### Tuning the lattice parameter b of ScTi3N4 (Cmmm) by share of N replaced by C

The task is to locate the share of N replaced by C for which the lattice parameter b of ScTi3N4 (Cmmm) equals 8.5543 Å, with a tolerance of 0.0030 Å. All runs use PBEsol in VASP 6.6.1. Calculations are available only at 0, 6.25, 12.5 and 25 %, so the question can be answered only for these settings.

The search begins at 0 %, where the result is 8.5294 Å. Because the opening run at the extreme end of the range already produced a value below the target, the search could move in one direction only. At 6.25 % the result was 8.5377 Å.

Further along in the same direction, at 25 %, the calculation gives 8.5903 Å, as the previous step was too short. A linear estimate based on the last two results gives about 12.2 %. At 12.5 %, the nearest available setting, the value is 8.5556 Å. With this value inside the tolerance, no further runs are needed.